CaS (rock salt): density controlled by pressure

A series of PBE+D3 calculations with VASP 6.6.1 was used to identify the pressure at which the density of CaS (rock salt) comes to 2.672 g/cm³, within 0.006 g/cm³. Calculations are available only at the following settings: 0, 1, 2 and 3 GPa.

The first run, at 0 GPa, gives 2.632 g/cm³. It is known that pressure raises the density. As the value so far was too low, the search moved to 1 GPa, where the result was 2.675 g/cm³. This agrees with the target of 2.672 g/cm³ within the tolerance, and the search ends after two runs. Interpolated between the runs, exactly 2.672 g/cm³ would be attained at roughly 0.93 GPa.